**Thickness of a film with (100) faces required for a target mean nearest-neighbour distance in ZnAl4Ni (I422)**

This record addresses the following question: at which thickness of a film with (100) faces does the mean nearest-neighbour distance of ZnAl4Ni (I422) reach 2.3877 Å, within 0.0030 Å? The answer is determined by calculations with r2SCAN in VASP. Results exist for the settings 6, 9.1, 12.1 and 15.1 Å only. Intermediate settings were not computed.

The first run, at 12.1 Å, gives 2.4354 Å. As the result exceeds the target and its dependence is not yet known, a further run is made at 15.1 Å. It gives 2.4484 Å. The last step went the wrong way. A run on the other side, at 6 Å, gives 2.3889 Å. The search therefore ends, having required three runs in total.